I searched for the thickness of a film with (111) faces at which the calculated mean nearest-neighbour distance of Mg2Ge (antifluorite) equals 2.7146 Å within 0.0004 Å. All runs used PBEsol in VASP 6.6.1. I could run the calculations only at the following settings: 3.7, 7.4, 11 and 14.7 Å.

The first run, at 3.7 Å, gave 2.7116 Å.

At the extreme setting used first, the result came out too low. This left settings on one side only, and the following run, at 7.4 Å, gave 2.7147 Å. With this value inside the tolerance, I ended the search, having made two runs.